## Finding the share of Al replaced by Hg that gives AlCu (C2/m) a target distance to the site's neighbours

Which share of Al replaced by Hg brings the distance to the site's neighbours of AlCu (C2/m) to 2.68 Å, within 0.01 Å? The answer is sought with PET-OMat-S in UPET. Calculations are available only at the following settings: 0, 5, 10 and 20 %.

We start at 5 % and obtain 2.78 Å.

Since the result is too high and one run cannot tell the direction, a second run follows at 0 %. It gives 2.69 Å.

With this value inside the tolerance, no further runs are needed.